The Young's modulus of 13 crystals of space group P-4m2 is not yet known. One with 223.2 GPa, within 7.0 GPa, is wanted. They are calculated one at a time with PET-OMat-S in UPET.

The mean nearest-neighbour distance of each candidate is known from earlier calculations. The table lists it.

```
candidate	mean nearest-neighbour distance (Å)
Fe2Co3Ni3	2.480
Si11Sn	2.393
GeSn4C3	2.284
Nb5CrGa2	2.617
HgZnTe2	2.742
Mn3Fe2Pt3	2.645
Mg4ZnCdAs4	2.667
MnCoNi3Pt3	2.588
Cd2TeSe	2.749
MnAl2ReGe2	2.552
Cd2TeS	2.671
Co4Ni3Cu	2.463
AlFeCu3Pd3	2.636
```

Earlier results for crystals of space group P-4m2 show that a larger mean nearest-neighbour distance mostly goes with a lower Young's modulus. This guides the choice among the candidates.

The search starts with AlFeCu3Pd3. The result is 142.9 GPa. The value is too low. So the next pick is Fe2Co3Ni3, whose mean nearest-neighbour distance is smaller, at 2.480 Å. It gives 224.1 GPa. This crystal is the one sought. No further candidates need checking.